At which pressure does the lattice parameter a of LaIr3Si2 (P6/mmm) reach 5.6104 Å, within 0.0030 Å? I answer this with r2SCAN calculations in the unnamed plane-wave code. Available settings: 0, 2.5, 5 and 7.5 GPa. Calculations at other settings are not possible.

At 0 GPa, the result is 5.6330 Å. The value so far is too high. Since pressure usually shortens the lattice parameters, I moved to 2.5 GPa, which gives 5.6091 Å.

That is within the tolerance, so the search ends here. I estimate by interpolation that exactly 5.6104 Å corresponds to about 2.36 GPa.